Which of 8 crystals of space group Pm-3m has a density of states near the Fermi level of 0.362 states/eV per atom, within 0.040 states/eV per atom? The density of states near the Fermi level is determined for one candidate at a time with SIESTA using revPBE.

The table below gives the mean atomic mass of each candidate, which is known beforehand.

\begin{tabular}{lr}
\hline
candidate & mean atomic mass (u) \\
\hline
Ti3AlC & 36.5 \\
Mn3AlC & 40.8 \\
Ni4N & 49.8 \\
Ta3AlC & 116.4 \\
Sc3HfN4 & 46.2 \\
Mg4N & 22.2 \\
MgNi3C & 42.5 \\
ZnNi3C & 50.7 \\
\hline
\end{tabular}

For crystals of space group Pm-3m, earlier results show that the mean atomic mass and the density of states near the Fermi level mostly rise together, with a higher mean atomic mass usually coinciding with a higher density of states near the Fermi level, and the search made use of this. Beginning with Mn3AlC, one obtains a density of states near the Fermi level of 0.918 states/eV per atom. Because the last value is too high, Mg4N is chosen next for its lower mean atomic mass of 22.2 u, yielding 0.382 states/eV per atom. This value matches the target of 0.362 states/eV per atom within the tolerance, so this crystal is the one sought.